Question: at which thickness of a film with (110) faces does the electron affinity of Cs2PbCl6 (Fm-3m) reach 5.402 eV, within 0.030 eV? Calculations with PBE in Quantum ESPRESSO answer it. Runs are available only at 3.8, 7.7, 11.5 and 15.3 Å.

First run: 11.5 Å, giving 5.890 eV. Too high. A second run at 7.7 Å shows which way to go. It gives 5.736 eV. The value moved the right way, not far enough. Going on to 3.8 Å gives 5.413 eV. That is close enough to 5.402 eV. Search done after three runs.